**Which biaxial strain in the (010) plane gives PdPt3SiGe3 (Pm) the strain normal to the plane we want**

At what biaxial strain in the (010) plane does the strain normal to the plane of PdPt3SiGe3 (Pm) come to 0.926 %, to within 0.200 %? I looked for it with PBEsol, run in GPAW 26.7.0. The runs are limited to -1.6, -0.8, +0.8 and +1.6 %.

Starting at +0.8 %, I got −0.971 %. Right now the value is too low. Since a crystal that is stretched in a plane usually gets thinner across it, I moved to −1.6 %. The value there is 2.035 %.

A linear estimate through the last two runs points to about −0.71 %. −0.8 % is the nearest setting available, and it gives 1.023 %. This one is within the tolerance. The search is finished.

The table below lists every run in the order it was done.

```json
[
  {"strain (%)": 0.8, "normal strain (%)": -0.971},
  {"strain (%)": -1.6, "normal strain (%)": 2.035},
  {"strain (%)": -0.8, "normal strain (%)": 1.023}
]
```